The aim is to find, among 9 crystals of 5 elements, one with a band gap of 0.4 eV within 0.1 eV. Candidates are calculated one after the other with r2SCAN in VASP 6.6.1. The geometries were taken from an earlier relaxation with PBEsol. The known mean atomic mass of the candidates is as follows.

```json
[
  {"candidate": "AlGaInBiSb4", "structure": "I-4", "mean atomic mass (u)": 113.44},
  {"candidate": "Ba4Cu4SbAsP2", "structure": "Imm2", "mean atomic mass (u)": 88.51},
  {"candidate": "Ge2Sn2TeSeS2", "structure": "P1", "mean atomic mass (u)": 81.67},
  {"candidate": "Y2Al4GaInN8", "structure": "C2/m", "mean atomic mass (u)": 36.40},
  {"candidate": "BaSrNiAsO6", "structure": "F-43m", "mean atomic mass (u)": 45.46},
  {"candidate": "SrZrTiSnO6", "structure": "F-43m", "mean atomic mass (u)": 44.14},
  {"candidate": "AlGaIn2AsP3", "structure": "Cm", "mean atomic mass (u)": 61.77},
  {"candidate": "BaZrNbPbO6", "structure": "Pmmm", "mean atomic mass (u)": 62.47},
  {"candidate": "ZrHfTiGeO8", "structure": "Pm", "mean atomic mass (u)": 43.18}
]
```

Earlier results for crystals of 5 elements show that those with a higher mean atomic mass mostly have a smaller band gap. This trend guides the choice of candidates.

The search begins with ZrHfTiGeO8. Its band gap is 2.4 eV. The result exceeds the target. The next candidate therefore has a higher mean atomic mass: Ba4Cu4SbAsP2 (88.51 u), which gives 0.0 eV. A linear estimate from the last two results places the target near a mean atomic mass of 80.95 u. The closest remaining candidate is Ge2Sn2TeSeS2, at 81.67 u, with 0.4 eV. This crystal meets the target of 0.4 eV within the tolerance, and the search stops.